This search aimed to find the pressure that brings the longitudinal speed of sound of HgS (zinc blende) to 3.391 km/s, within 0.007 km/s. All runs used PBEsol in VASP 6.6.1. Calculations could be set up at 0, 1, 2 and 3 GPa and at no other settings.

At 0 GPa, the first calculation gave 3.279 km/s. After the first run at the end of the range gave too low a value, the only settings left were on one side of it. We ran 2 GPa next. The result was 3.372 km/s. The last step went the right way but not far enough, so the next run was at 3 GPa, further on. It gave 3.408 km/s. Results for 2 GPa and 3 GPa, two neighbouring settings, enclosed the target of 3.391 km/s. Both lay outside the tolerance, so the search stopped without a match. Of the two, 3 GPa was closer with 3.408 km/s, and a linear estimate put the target at about 2.5 GPa.